This section searches 12 crystals that contain sulfur for one with a band gap of 0.70 eV to within 0.10 eV, calculating the band gap of each candidate in turn with HSE06@PBE in GPAW 26.7.0. Lattice parameters and atomic positions come from an earlier relaxation with PBEsol. The following table gives the mean atomic mass, known beforehand, for every candidate.

<table>
<tr><th>candidate</th><th>structure</th><th>mean atomic mass (u)</th></tr>
<tr><td>Pb8Te7S</td><td>Pmmm</td><td>161.43</td></tr>
<tr><td>Hg4Pb4SeS7</td><td>Cm</td><td>120.91</td></tr>
<tr><td>SrC2S2N2</td><td>C2/c</td><td>29.11</td></tr>
<tr><td>MgBeHgS3</td><td>P3m1</td><td>55.01</td></tr>
<tr><td>CdZnS2</td><td>P6_3mc</td><td>60.48</td></tr>
<tr><td>Na3AsS3</td><td>R3c</td><td>34.30</td></tr>
<tr><td>NaLiAl2S4</td><td>C222_1</td><td>26.52</td></tr>
<tr><td>MgZn3S4</td><td>P3m1</td><td>43.59</td></tr>
<tr><td>SiS2</td><td>Cc</td><td>30.74</td></tr>
<tr><td>ZnSO4</td><td>I-4</td><td>26.91</td></tr>
<tr><td>Si2SeS3</td><td>C2</td><td>38.55</td></tr>
<tr><td>Zn5SeS4</td><td>Cm</td><td>53.41</td></tr>
</table>

In earlier results for crystals that contain sulfur, mean atomic mass and band gap mostly move in opposite directions, with a higher mean atomic mass corresponding to a smaller band gap. Candidates are chosen accordingly.

The search begins with Si2SeS3, for which the calculated band gap is 3.65 eV.

The value is above the target. The next candidate, Hg4Pb4SeS7, has a higher mean atomic mass (120.91 u) and gives 1.69 eV.

Too high. Moving to a higher mean atomic mass, Pb8Te7S (161.43 u) is calculated next and gives 0.71 eV.

This is within the tolerance of the target, so this crystal is the one sought.